# Finding a crystal with a target mean nearest-neighbour distance among crystals of three elements

Suppose we need a crystal with a mean nearest-neighbour distance of 2.05 Å, within 0.04 Å, and we have 14 crystals of three elements to choose from. The mean nearest-neighbour distance is calculated with SevenNet-0 in SevenNet 0.13.0, one candidate at a time. For each candidate the mean atomic mass is known in advance, as the following table shows.

```
candidate            mean atomic mass (u)
W2SO9 (Cmmm)                        45.31
SiSn3O8 (C2/m)                      42.68
Sc2Zn2O5 (P6_3/mmc)                 33.41
Sc2Pt3Si2 (Pbam)                   104.47
Ga2Pt8Te (P4/mmm)                  166.15
FeMoB (Fmmm)                        54.20
Ta2WMo (Immm)                      160.42
Co3Sn2Te2 (R-3m)                    95.63
HfSn3O8 (P-42m)                     55.22
ZrMo3N4 (P-6m2)                     54.39
Fe7NiPt8 (Cmmm)                    125.64
Ni3Sn2Sb2 (C2/m)                    93.86
Si3GeO8 (Cm)                        23.74
Be4CdS5 (I-4m2)                     30.88
```

We can let earlier results guide the search. Among crystals of three elements, those with a higher mean atomic mass have mostly also shown a larger mean nearest-neighbour distance.

We begin with Ga2Pt8Te, whose mean nearest-neighbour distance comes out as 2.76 Å.

This is too high, so we next try a crystal with a lower mean atomic mass: HfSn3O8, whose mean atomic mass is 55.22 u. It gives 2.05 Å.

Since this result falls within the tolerance, we have found the crystal that matches 2.05 Å, after two runs.